The task is to tune the pressure for TiSiO4 (F-43m) until its band gap is 4.97 eV, give or take 0.01 eV. Each run is an r2SCAN calculation in Quantum ESPRESSO. Before these calculations, the structures had been relaxed with PBEsol. The available settings are 0, 2, 4 and 6 GPa. No other values can be run.

We start at 2 GPa. The result is 4.87 eV. This is too low. One run does not show which way to go. So a second run is made at 0 GPa. It gives 4.76 eV. The linear estimate from the last two runs is about 3.8 GPa. We take 4 GPa, the closest available setting. The result is 4.97 eV. This meets the target of 4.97 eV. The search took three runs.